**Results of the formation energy search over crystals that contain potassium**

To find which of 11 crystals that contain potassium reaches a formation energy of -1.47 eV/atom (within 0.09 eV/atom), I calculated candidates one after the other using AM05 in SIESTA.

From calculations done before, the volume per atom of each candidate is as follows:

| candidate | structure | volume per atom (Å³) |
|---|---|---|
| KLaTi2O6 | I-42m | 11.8 |
| KLaBrN | R3m | 25.3 |
| KBrO3 | P2_1/m | 19.1 |
| KTlSnF6 | P3m1 | 17.0 |
| KRuO4 | I4_1/a | 17.6 |
| KCdI2Br | P4/mmm | 38.7 |
| CsK2P | Heusler | 33.6 |
| K4HgP2 | R-3m | 35.1 |
| Rb2KTaNb2O9 | P3m1 | 13.2 |
| KLi2CuO2 | I4mm | 13.3 |
| Rb3K3Ag2O2 | P-4m2 | 32.4 |

Earlier results for crystals that contain potassium show that those with a larger volume per atom mostly have a higher formation energy as well, so I used that to guide the choice. I started with Rb2KTaNb2O9, which gave -2.61 eV/atom. The value was below the target. Going to a larger volume per atom meant KLaBrN, at 25.3 Å³, which gave -1.46 eV/atom. This one fits, and the search ended after two runs.